### Mean nearest-neighbour distance of W3MoSe8 (Pmm2) as a function of biaxial strain in the (010) plane

The biaxial strain in the (010) plane is varied until the calculated mean nearest-neighbour distance of W3MoSe8 (Pmm2) comes within 0.0010 Å of 2.5203 Å. All runs use PBE+D3(BJ) in GPAW. The setting can take only the values -2, -1, 0, +1 and +2 %, and no others are available for calculation.

Starting at 0 %, the calculation gives 2.5312 Å. At this stage the result was too high. It is known that stretching a crystal usually moves its atoms apart. Accordingly, the search moved to -1 %, where the calculated value was 2.5253 Å. A linear estimate from the last two runs places the target near -1.8 %. The closest available setting is -2 %, which gives 2.5198 Å. As this is within the tolerance of the target value, no further runs were made. The search required three runs.